Sought here is the biaxial strain in the (100) plane that gives BaZr2PbO6 (Pmm2) a volume per atom of 15.73 Å³ within 0.05 Å³. The values come from PBE in VASP. Sampling is restricted to -1.5, 0, +1.5 and +3 %, with nothing in between.

A first calculation at 0 % returns 15.11 Å³. The value so far is too low. Since stretching a crystal usually gives it more volume, the next run moves to +3 %, which gives 15.74 Å³. This falls within the tolerance, so the search for 15.73 Å³ ends with two runs.